The question is at which share of S replaced by Te the lattice parameter a of WMoS4 (single layer) reaches 3.1764 Å, within 0.0200 Å. It is answered by calculations with PBE in GPAW. At settings other than 0, 25, 50, 75 and 100 %, no runs could be done.

The calculation at 100 % serves as a starting point and gives 3.5477 Å. The value from the first run is too high, and that run used the extreme setting. Accordingly, the search continues on the one remaining side with 75 %, which gives 3.4486 Å.

A straight line through the last two runs reaches the target at about 6 %. The nearest available setting is 0 %, which gives 3.1853 Å. The result therefore agrees with the target of 3.1764 Å within the tolerance, and no further run is needed.